Screening crystals that contain aluminium by transverse speed of sound

Which of 8 crystals that contain aluminium has a transverse speed of sound of 5.437 km/s, within 0.100 km/s? We calculate the transverse speed of sound with PET-OMat-S in UPET, one candidate at a time. We already have the mean atomic mass for all candidates, as listed below.

\begin{tabular}{lrr}
\hline
candidate & structure & mean atomic mass (u) \\
\hline
Ti2AlN3 & C2/m & 27.46 \\
Al4InN5 & R-3m & 29.28 \\
AlIn4Sb5 & R3m & 109.51 \\
AlGa3SbAs3 & Pm & 72.83 \\
Ca2AlPd2 & Fdd2 & 64.00 \\
Al2NiCu & R3m & 44.05 \\
AlGa5As6 & P3m1 & 68.76 \\
Al2NiCu & P4/mmm & 44.05 \\
\hline
\end{tabular}

Earlier results for crystals that contain aluminium show that those with a higher mean atomic mass mostly have a lower transverse speed of sound. We use this to guide the choice of the next candidate.

1. The first candidate is Al2NiCu (R3m), with a transverse speed of sound of 2.860 km/s.
2. The value falls short of the target, so we go to a lower mean atomic mass. For Ti2AlN3 (mean atomic mass 27.46 u), the result is 5.899 km/s.
3. From a linear estimate, a mean atomic mass of about 29.98 u should hit the target. Of the remaining crystals, Al4InN5 is closest at 29.28 u, and its result is 5.448 km/s.

This crystal is the one we were looking for, so the search ends after three runs.